To determine the biaxial strain in the (100) plane at which ZnCdBi4O12 (Pm) attains an in-plane stress of 1.0 GPa, within 0.3 GPa, a series of PET-OMat-S+D3(BJ) calculations was carried out in UPET. Calculations are available only at -1.6, -0.8, +0.8 and +1.6 %, so the search is confined to these settings.

Starting at +1.6 %, the calculation gives 2.4 GPa. It is known that more stretching needs more tensile stress. As the result so far was too high, the search continued with -0.8 %, yielding -1.4 GPa. A linear estimate based on the two most recent runs places the target near +0.72 %, so the next calculation is made at +0.8 %, the closest available setting. It yields 1.2 GPa. This is close enough to the target of 1.0 GPa, and the search ended after three runs.